Determination of the strain along [001] under uniaxial stress at which SiO2 (rutile) attains a given minimum direct gap

At what strain along [001] under uniaxial stress does the minimum direct gap of SiO2 (rutile) come to 5.03 eV? A result within 0.01 eV is accepted, and each run is made with PBEsol in VASP. It is assumed that runs are possible at 0, +0.75, +1.5 and +2.25 % and at no other settings.

The first run, at 0 %, gives 5.32 eV. A result that is too high was obtained at the extreme setting used first. Hence only the settings on the remaining side need be considered. With +0.75 %, the value 5.22 eV is found. The linear estimate from the last two runs is about +2.17 %. Since +2.25 % is the nearest available setting, it is chosen, and it gives 5.03 eV. Since this lies within the tolerance, no further run is needed.